A screen of crystals of three elements by band gap

The question is which of 13 crystals of three elements has a band gap of 0.83 eV, within 0.08 eV. The band gap is calculated with B3PW91 in PySCF 2.15.1, one candidate at a time. Structural relaxation preceded these calculations and used PBE. The search can draw on the mean atomic mass, which is known for every candidate:

```
candidate	structure	mean atomic mass (u)
SiSnC2	P3m1	43
HgCdSe2	P3m1	118
In2AsP	P-4m2	84
Pb2SeS	P4/mmm	131
SnPbTe2	R-3m	145
GaIn2P3	P3m1	65
Ga2AsP	P-4m2	61
GaInN2	P3m1	53
Pb4TeS3	Pm-3m	132
BaSnO3	cubic perovskite	61
Tl3SbS3	R3m	119
Al2SbP	P-4m2	52
HgCdSe2	R3m	118
```

The choice is guided by earlier results for crystals of three elements: in these, a higher mean atomic mass mostly comes with a smaller band gap. Pb4TeS3 comes first and gives 1.21 eV. Since the result exceeds the target, the next choice is SnPbTe2, whose mean atomic mass of 145 u is higher. It yields 0.88 eV. This crystal is the one sought, which ends the search after two runs.